We look for the share of Bi replaced by Sb that brings the lattice parameter c of Bi (R-3m) to 11.754 Å within 0.020 Å, calculating with PBEsol in the unnamed code. We can perform runs at 0, 12.5, 50, 87.5 and 100 %, but at no other settings.

Starting at 12.5 %, the result is 11.696 Å. A second run at 87.5 % is needed, as the value is too low and one point alone cannot show which way to go. It yields 11.265 Å. The last two runs, joined by a straight line, point to roughly 2 %. The closest setting that can be used is 0 %, and it yields 11.743 Å. The result lies close enough to the target of 11.754 Å, and the search stops after three runs.